This search looks for the biaxial strain in the (0001) plane that gives KSrCO3F (P-6m2) a minimum direct gap of 4.25 eV ± 0.01 eV. The runs are made with WC in GPAW. The crystal structures used here were relaxed beforehand with PBE. Runs are possible only at -2, -1, 0, +1 and +2 %.

The search starts at 0 %. The result is 4.21 eV. This is below the target. To learn which way to go, a second run is made at −2 %. It gives 4.29 eV. The linear estimate from the last two runs is about −1.0 %. The next run uses the nearest available setting, −1 %, and gives 4.25 eV. This lies within the tolerance. The search ends after three runs.

Each run above appears in the table below. The rows follow the order of the runs.

| strain (%) | minimum direct gap (eV) |
|---|---|
| 0 | 4.21 |
| −2 | 4.29 |
| −1 | 4.25 |